The target is a minimum direct gap of 4.57 eV, within 0.20 eV, among 15 crystals that contain silicon. We evaluate the candidates singly with LAK in VASP 6.6.1. The structures come from a prior relaxation with PBE.

The known mean atomic mass of all candidates appears in the table below.

| candidate | structure | mean atomic mass (u) |
|---|---|---|
| SiC3 | R3m | 16 |
| Si5Ge3 | Pm | 45 |
| SiGe3 | P6_3mc | 61 |
| SiO2 | P6_3/mmc | 20 |
| Lu2Si2O7 | C2/m | 47 |
| LuTaSi2O8 | I-4 | 45 |
| Si2Ge3SnN8 | Pm | 36 |
| Li4SiCO6 | C2 | 14 |
| Si3Ge13 | Cm | 64 |
| Si5PbC6 | P3m1 | 35 |
| Zn2SiSnN4 | Pc | 42 |
| ZrSi3O8 | R3m | 25 |
| Si5GeC6 | P31m | 24 |
| Si3N4 | P6_3/m | 20 |
| Mg3SiO5 | R3m | 20 |

Earlier results for crystals that contain silicon show that those with a higher mean atomic mass mostly have a smaller minimum direct gap. This guides the choice of candidates.

The search starts with SiC3 and yields 3.86 eV. The value falls short, so we move to Li4SiCO6, with a lower mean atomic mass of 14 u. It returns 4.45 eV. This crystal is the one the search looks for, so it ends here.